# A search of crystals that contain gallium for a specified density

From 12 crystals that contain gallium, a crystal is to be identified whose density is 3.89 g/cm³, within 0.06 g/cm³. The density is obtained one candidate at a time from GFN1-xTB calculations in tblite. The mean atomic mass is known for every candidate and is given in the following table.

```
candidate     structure  mean atomic mass (u)
Ga5As3P2          I-4m2                  63.5
Al5GaAs6          P-4m2                  54.5
Ga2InAs3          I-4m2                  79.8
AlGaInAs3          Fdd2                  72.7
GaAl3As4           P3m1                  56.3
Ga3As2P            Imm2                  65.0
Ga4SbAs3             Cm                  78.2
AlGaIn4As2P4       C222                  69.1
AlGa3In4AsN7         Pm                  54.3
AlGa2In2P5           C2                  55.1
Al3Ga2InAs6          Cm                  65.4
Al3Ga2As2P3          Cm                  46.3
```

Among crystals that contain gallium, a higher mean atomic mass has in earlier results mostly gone with a higher density, and the search is guided accordingly.

For Ga2InAs3, the first candidate, the calculation gives 5.40 g/cm³. Since the value is too high, a candidate with a lower mean atomic mass is chosen, namely AlGa2In2P5 (55.1 u). The calculation gives 3.90 g/cm³. This lies within the tolerance, and the crystal is accordingly the one sought.